Matching a wanted band gap within films that contain aluminium

Which of 11 films that contain aluminium has a band gap of 0.70 eV, within 0.09 eV? The band gap is calculated with PBE in Quantum ESPRESSO 7.5, one candidate at a time. The table below gives the mean nearest-neighbour distance of every candidate. These values come from earlier calculations.

| candidate | crystal structure | film | mean nearest-neighbour distance (Å) |
|---|---|---|---|
| AlP(110) | zinc blende | 3.9 Å | 2.2997 |
| AlPO4(100) | I-4 | 5.1 Å | 1.5857 |
| Ga3AlN4(010) | Cm | 8.0 Å | 1.8902 |
| AlCu3(100) | Pmmn | 6.4 Å | 2.5928 |
| TiAl2CoNi2(11-20) | P3m1 | 8.2 Å | 2.4414 |
| AlCoNi3Pt(100) | – | 13 Å, Al at the surface | 2.5003 |
| InAlN2(010) | Pmc2_1 | 5.8 Å | 1.9307 |
| Al2InAsP2(010) | – | 12 Å, As at the surface | 2.4053 |
| AlIn4P5(11-20) | R3m | 6.2 Å | 2.4966 |
| AlFeF5(100) | Immm | 3.6 Å | 1.8031 |
| AlSb(110) | zinc blende | 17.6 Å | 2.6836 |

For films that contain aluminium, a larger mean nearest-neighbour distance mostly goes with a smaller band gap. The search uses this trend to pick candidates.

The first candidate is Al2InAsP2(010). Its band gap comes out at 1.03 eV.

Too high. The next candidate should have a larger mean nearest-neighbour distance. AlIn4P5(11-20), at 2.4966 Å, gives 0.76 eV.

The crystal matches the target within the tolerance. The search ends.